This search finds the biaxial strain in the (001) plane that brings the density of TaWC2 (P4/mmm) to 14.9 g/cm³, with a tolerance of 0.1 g/cm³. All runs were done with PBEsol in Quantum ESPRESSO 7.5. Keep in mind that the calculations are available at -1.2, 0, +1.2 and +2.4 % and at no other settings.

The first run, at 0 %, gives 15.3 g/cm³.

At this point the result is too high. It is known that stretching a crystal usually lowers its density. Following that, the next run uses +2.4 %, and the value there is 14.7 g/cm³.

From a linear estimate through the last two points, the target should be reached at roughly +1.6 %. Running at the nearest setting, +1.2 %, gives 15.0 g/cm³.

That meets the target within the tolerance, which ends the search after three runs.

All of the runs discussed so far are summarised below, in the order in which they were performed.

```
strain (%)	density (g/cm³)
0	15.3
2.4	14.7
1.2	15.0
```